# Selecting from crystals that contain chlorine by density

Which of 12 crystals that contain chlorine has a density of 5.75 g/cm³, within 0.10 g/cm³? The density is calculated for one candidate at a time with PBE+D3(BJ) in VASP.

As a guide, the known values of the mean atomic mass are listed below for each candidate.

| candidate | structure | mean atomic mass (u) |
|---|---|---|
| In4I3Cl | P3m1 | 109.43 |
| Ag4I3Cl | P3m1 | 105.95 |
| Li2ICl | P4mm | 44.06 |
| SeCl4 | P2_12_12_1 | 44.15 |
| Cu2ICl | P4mm | 72.36 |
| Cu2PbP2Cl2 | Fmm2 | 66.73 |
| VBrClO | Imm2 | 45.57 |
| NaInCl4 | P3m1 | 46.60 |
| WMoP2Cl2 | P-6m2 | 68.77 |
| Ti2BrN2Cl | Pmm2 | 39.85 |
| MgCd2Cl6 | P-31m | 51.31 |
| CuCl2 | CdI2 type | 44.82 |

Earlier results for crystals that contain chlorine show that those with a higher mean atomic mass mostly have a higher density. This tendency guides the choice among the candidates.

Starting with SeCl4, we obtain a density of 2.78 g/cm³. Since the result is too low, the next candidate should have a higher mean atomic mass. We choose Ag4I3Cl, with 105.95 u, and obtain 6.00 g/cm³. The result lies above the target. Moving to a lower mean atomic mass, we calculate Cu2ICl (mean atomic mass 72.36 u) and find 5.56 g/cm³. The search ends here without a match for the target of 5.75 g/cm³. The results obtained so far, read alongside the guiding rule, indicate that the wanted crystal should have a mean atomic mass between 72.36 u and 105.95 u. No candidate that remains untried has a mean atomic mass in this interval. Of the crystals computed, Cu2ICl came closest, with a value of 5.56 g/cm³.